Sought: the pressure at which LaYGa2O6 (R32) has a lattice parameter a of 5.4199 Å, within 0.0060 Å. Calculated with PBE in Quantum ESPRESSO. The settings open to calculation are 0, 5, 10 and 15 GPa, and no others.

At 0 GPa the result is 5.5437 Å. The value so far is too high. Since pressure usually shortens the lattice parameters, the next run uses 5 GPa, which gives 5.4979 Å.

Taking the last two runs as a straight line, the target falls at about 13.5 GPa. The closest setting available, 15 GPa, yields 5.4205 Å. This is within the tolerance. The search is complete after three runs.